# Searching crystals that contain iron for a target density

Target: a density of 6.527 g/cm³, tolerance 0.200 g/cm³, among 9 crystals that contain iron. The calculations use rev-vdW-DF2 in VASP and treat one candidate at a time. For every candidate, the mean atomic mass is known in advance:

| candidate | mean atomic mass (u) |
|---|---|
| FeSe (Cmme) | 67.41 |
| FeBN2 (P-3m1) | 23.67 |
| FeSe (NiAs type) | 67.41 |
| FeSnN2 (P3m1) | 50.64 |
| FePd (CsCl type) | 81.13 |
| FeNiP2S6 (C2) | 36.88 |
| FeCuCl4 (C2/m) | 43.53 |
| TiFeCl6 (R3) | 39.55 |
| FePb2N2 (I4/mmm) | 99.65 |

Earlier results for crystals that contain iron show a trend: the mean atomic masses and densities mostly rise together. This trend steers the choice of the next candidate.

1. The first candidate is FeSe (NiAs type), with a density of 7.308 g/cm³.
2. Since the value is too high, we choose FeSnN2, whose mean atomic mass is lower at 50.64 u. Its result is 6.399 g/cm³.

This crystal meets the target of 6.527 g/cm³. The search ends after two runs.